We sought the share of S replaced by Se at which the density of YAuS2 (P3m1) reaches 6.482 g/cm³ within 0.030 g/cm³, using PET-OMat-S calculations in UPET 0.3.1. Calculations are available only at the following settings: 0, 16.7, 66.7, 83.3 and 100 %.

At 16.7 %, the calculation gives 6.034 g/cm³.

As the result lies below the target and a single run does not indicate which way to proceed, we tried 0 %, which gives 5.891 g/cm³.

Drawing a straight line through the two most recent runs gives an estimate of about 69 %. The nearest setting available is 66.7 %, which yields 6.411 g/cm³.

A straight line through the last two runs reaches the target at about 76 %. The nearest available setting, 83.3 %, gives 6.495 g/cm³.

This agrees with the target of 6.482 g/cm³ within the tolerance, and the search ends after four runs.

The table below summarizes all runs described above, in chronological order.

```
share replaced (%)  density (g/cm³)
16.7                          6.034
0                             5.891
66.7                          6.411
83.3                          6.495
```